We look for the biaxial strain in the (001) plane at which Fe2Ni3Pt3 (P4mm) has a mean nearest-neighbour distance of 2.4980 Å. A deviation of up to 0.0010 Å is accepted. The calculations use EAM in LAMMPS. We can run calculations at the following settings only: -1.5, -0.75, 0, +0.75 and +1.5 %.

The first run is at 0 %. It gives 2.4852 Å. This value is too low. One run does not show which way to go. A second run is therefore made at +1.5 %. It gives 2.4745 Å. A straight line through the two latest runs suggests about -1.79 %. The run is made at -1.5 %, the closest available setting. It gives 2.4975 Å. This value is close enough to 2.4980 Å. The search ends after three runs.

The following table collects every run described so far. The rows follow the order of the calculations.

```
strain (%)  mean nearest-neighbour distance (Å)
0                                        2.4852
1.5                                      2.4745
-1.5                                     2.4975
```